## Finding the biaxial strain in the (0001) plane at which WMo3Te7Se (P3m1) reaches a wanted band gap

For WMo3Te7Se (P3m1), we ask which biaxial strain in the (0001) plane gives a band gap of 0.679 eV, with a tolerance of 0.010 eV, and answer it with r2SCAN+rVV10 runs in the unnamed plane-wave code. Runs can be performed at -1.5, -0.75, 0, +0.75 and +1.5 %, but not at any intermediate setting.

Our first run is at 0 % and gives 0.645 eV. That is below the target. A second run, at −0.75 %, gives 0.682 eV and shows the direction. The target is met at −0.75 %, with 0.682 eV, after two runs.